A crystal with a chosen defect formation energy among silicon vacancies in crystals that contain silicon

To identify which of 10 silicon vacancies in crystals that contain silicon has a defect formation energy of 1.27 eV within 0.09 eV, we calculate the candidates one at a time with PBEsol in the unnamed plane-wave code.

We collect the outward shift of the neighbours of the candidates, taken from earlier calculations, in the following table.

| candidate | crystal structure | defect | mean outward shift of neighbours (Å) |
|---|---|---|---|
| WSi2 | P6_222 | Si vacancy, cell of 26 atoms | -0.042 |
| NiRuSi | Pm | Si vacancy (site 2 of 4), cell of 23 atoms | -0.032 |
| ThSi2 | I4_1/amd | Si vacancy, cell of 29 atoms | -0.220 |
| Ni2Pt2Si3Ge | Pm | Si vacancy (next to 2 Ni, 4 Pt and 2 Si), cell of 31 atoms | -0.037 |
| SiGeSn | P3m1 | Si vacancy (next to 3 Si and 1 Sn), cell of 23 atoms | -0.473 |
| NiPdSi2 | Pmn2_1 | Si vacancy (site 2 of 2), cell of 31 atoms | -0.017 |
| Ti3MoSi2C6 | C2 | Si vacancy, cell of 35 atoms | 0.308 |
| W4Si7Ge | Amm2 | Si vacancy (site 4 of 5), cell of 35 atoms | -0.034 |
| W2MoSi6 | C2/m | Si vacancy (next to 5 Si and 5 W), cell of 26 atoms | -0.024 |
| W2Si3Ge | Cmmm | Si vacancy (next to 2 Ge, 3 Si and 5 W), cell of 23 atoms | -0.033 |

Earlier results for silicon vacancies in crystals that contain silicon show that those with a larger outward shift of the neighbours mostly have a higher defect formation energy, and this trend guides the choice among the candidates. For the Si vacancy in ThSi2, the first candidate, we obtain a defect formation energy of -0.52 eV. Being below the target, this points to a crystal with a larger outward shift of the neighbours, and the Si vacancy in NiPdSi2, at -0.017 Å, yields 1.22 eV. The result identifies this crystal as the one sought.